The question is which of 12 crystals that contain niobium reaches a density of states near the Fermi level of 0.43 states/eV per atom within 0.02 states/eV per atom. Each candidate gets its own PBEsol calculation in GPAW.

Earlier calculations give the following volume per atom for the candidates:

| candidate | structure | volume per atom (Å³) |
|---|---|---|
| BaNbO3 | cubic perovskite | 13.5 |
| ZrTa2NbN4 | P2/m | 10.8 |
| Ta3Nb3Ga2 | Pmm2 | 16.9 |
| ScNbGa2 | Pmm2 | 17.8 |
| TiNbC | R3m | 13.3 |
| NbMn2Al | Heusler | 13.1 |
| Nb4WCN4 | P3m1 | 10.6 |
| TiNbSi4 | Amm2 | 14.3 |
| TaNbMo2 | P2/m | 16.3 |
| KLaHfNbO6 | F-43m | 13.3 |
| NbCrGe | P3m1 | 15.3 |
| TiNb2MoN4 | P2/m | 10.1 |

The choice is guided by earlier results for crystals that contain niobium, where a larger volume per atom has mostly come with a higher density of states near the Fermi level.

1. The first run, on KLaHfNbO6, gives 0.25 states/eV per atom.
2. The result is too low. Next is TiNbSi4, whose volume per atom is larger at 14.3 Å³, and it gives 0.42 states/eV per atom.

This crystal meets the target within the tolerance, and I stopped after two runs.